Sought: one of 16 crystals that contain selenium with a volume per atom of 22.8 Å³, within 0.8 Å³. Candidates are calculated one at a time with PBE+U in VASP 6.6.1. Known mean atomic mass of the candidates:

| candidate | mean atomic mass (u) |
|---|---|
| Zn2SeS (P3m1) | 60.45 |
| HgSe (zinc blende) | 139.78 |
| ZnSe (zinc blende) | 72.18 |
| Ni3SeO6 (P2_1/c) | 35.10 |
| Co2SeO4F2 (C2/c) | 33.20 |
| CdSe (zinc blende) | 95.69 |
| MnAg4SeO6 (C2/c) | 55.12 |
| LiFeSe2O8 (C2/m) | 29.06 |
| CsGdHgSe3 (Cmcm) | 121.28 |
| MgZn5Te3Se3 (P3m1) | 80.91 |
| Li2V3SeO8 (R-3m) | 26.69 |
| EuCu2GeSe4 (P3_121) | 83.45 |
| MnCuSe2O6 (P2_1/c) | 37.24 |
| Gd2PbSe4 (I-42d) | 119.65 |
| CdPb2SeS2 (P3m1) | 111.65 |
| SrEu4Se5 (C2/m) | 109.03 |

Earlier results for crystals that contain selenium show that a higher mean atomic mass mostly goes with a larger volume per atom. This guides the choice of candidates.

1. MnCuSe2O6 is calculated first and gives 12.6 Å³.
2. The result lies below the target, so EuCu2GeSe4 is tried next, as its mean atomic mass is higher (83.45 u). It gives 24.7 Å³.
3. Drawing a straight line through the two most recent results points to a mean atomic mass of roughly 76.19 u. Among the candidates left, ZnSe lies closest, at 72.18 u, and its calculation returned 23.2 Å³.

This is within the tolerance, and the search stops at this crystal after three runs.